### Tuning the mean nearest-neighbour distance of ZrTiPb2O6 (Pmm2) by strain along [010] under uniaxial stress

For ZrTiPb2O6 (Pmm2), we seek the strain along [010] under uniaxial stress giving a mean nearest-neighbour distance of 2.0311 Å, with a tolerance of 0.0008 Å, from PBEsol calculations carried out in VASP 6.6.1. Calculations are available only at -4.5, -3, -1.5 and 0 %.

The calculation at -3 %, the starting point, gives 2.0256 Å. It is known that stretching a crystal usually moves its atoms apart. As the result was too low, the search moved to -1.5 % and obtained 2.0310 Å. This result lies within the tolerance, which ends the search after two runs.